Matching a wanted minimum direct gap within crystals of space group R-3c

Which of 8 crystals of space group R-3c has a minimum direct gap of 3.7 eV, within 0.1 eV? The minimum direct gap is calculated for one candidate at a time with PBEsol in SIESTA. The calculations start from structures that were relaxed earlier with PBE. Each candidate's mean atomic mass is already known. The table below lists these values.

| candidate | mean atomic mass (u) |
|---|---|
| Sr4HfO6 | 56.81 |
| Cs4PbCl6 | 86.50 |
| Ca4HfO6 | 39.53 |
| HfPb4O6 | 100.30 |
| Cs6Br4O | 103.01 |
| Y2O3 | 45.16 |
| Ba4HfO6 | 74.89 |
| YAlO3 | 32.78 |

Among crystals of space group R-3c, a higher mean atomic mass has mostly gone with a smaller minimum direct gap in earlier results. This trend guides the choice of candidates.

The first calculation is for YAlO3. Its minimum direct gap comes out as 5.0 eV. The last result exceeds the target, so Sr4HfO6 is calculated next, with a higher mean atomic mass of 56.81 u. It gives 3.7 eV. The search is complete after two runs, because this crystal matches the target within the tolerance.